Goal: find, among 11 films that contain hafnium, a crystal whose ionisation energy is 7.151 eV within 0.100 eV. Calculations use PBEsol in VASP, one candidate at a time.

Band gaps for each candidate, from earlier calculations:

| candidate | crystal structure | film | band gap (eV) |
|---|---|---|---|
| Hf2SN2(11-20) | P6_3/mmc | 7.1 Å | 1.79 |
| HfSiO4(110) | I4_1/amd | 11.6 Å | 4.56 |
| HfGeO4(101) | I4_1/a | 13.2 Å | 3.40 |
| Y2HfGeO7(010) | Cm | 9.3 Å | 3.70 |
| HfSnO4(010) | P2_1/m | 5.2 Å | 1.84 |
| Sr2ZrHfN4(010) | C2/m | 8.3 Å | 0.38 |
| HfO2(001) | P2_1/c | 10.4 Å | 3.75 |
| HfNF(110) | half-Heusler | 12.7 Å | 3.17 |
| SrHf2PbO6(100) | I-42m | 5.7 Å | 3.73 |
| Hf2Sn3O10(001) | – | 8 Å, Hf at the surface | 1.67 |
| HfC(110) | zinc blende | 3.5 Å | 0.63 |

Within films that contain hafnium, earlier results mostly pair a larger band gap with a higher ionisation energy. The selection follows this.

Starting with SrHf2PbO6(100), the result is 5.086 eV. The result lies below the target, so the search moves to a larger band gap. HfSiO4(110), at 4.56 eV, gives 7.935 eV. Above target, so the next pick is HfO2(001), whose band gap, 3.75 eV, is smaller. Result: 7.122 eV. After three runs, HfO2(001) hits the target of 7.151 eV with 7.122 eV.